# Finding the share of F replaced by Br at which NaF (rock salt) reaches a chosen Young's modulus

In this example we ask at which share of F replaced by Br the Young's modulus of NaF (rock salt) reaches 48.7 GPa, within 2.0 GPa. We answer the question with calculations using PBE in GPAW. In the present case, a calculation can be run at 0, 25, 50, 75 and 100 % only.

The first run, at 75 %, gives 31.7 GPa. Because the value is too low and one run gives no sense of direction, we make a second run, at 100 %. This gives 28.0 GPa. The last step went the wrong way, so we turn to the other side and try 50 %. This gives 37.3 GPa. We are still short of the target, although the direction is right. We therefore proceed to 25 % and find 47.4 GPa. This lies within the tolerance, and we stop the search at this point.